Among 10 crystals that contain gallium, the aim was to find one with a formation energy of -0.3378 eV/atom, within 0.0400 eV/atom. Each candidate was calculated separately with PBEsol in VASP 6.6.1. From earlier calculations, the volume per atom of every candidate was already known. These values are listed below.

| candidate | structure | volume per atom (Å³) |
|---|---|---|
| Sc2AlGa3N6 | P31m | 12.11 |
| AlGa2InSb3As | Pm | 28.62 |
| Al2GaIn2N5 | Cm | 12.45 |
| Ga5InSb2As4 | Pm | 25.53 |
| GaInSb2 | Ima2 | 31.57 |
| GaIn5Sb3As2P | Pm | 29.86 |
| Ga6InSb5As2 | R3m | 27.72 |
| Hf2GaRh | Pmmm | 17.16 |
| Sc4GaN5 | C2/m | 10.88 |
| Ga3InSbAs3 | Amm2 | 25.48 |

Earlier results showed a trend for crystals that contain gallium: those with a larger volume per atom mostly had a higher formation energy. This guided which candidate was tried.

1. The search began with Al2GaIn2N5. Its formation energy came out as -0.6923 eV/atom.
2. The value was too low. The next candidate therefore had a larger volume per atom: Ga3InSbAs3, with 25.48 Å³, which gave -0.2196 eV/atom.
3. This was too high, so a crystal with a smaller volume per atom was chosen next: Hf2GaRh, whose volume per atom was 17.16 Å³. It gave -0.6049 eV/atom.

After three runs, the search ended without a match. Based on the results so far and the rule that guided the search, the wanted crystal should have had a volume per atom between 17.16 Å³ and 25.48 Å³, but none of the untried candidates fell in that range. The closest result was that of Ga3InSbAs3, at -0.2196 eV/atom.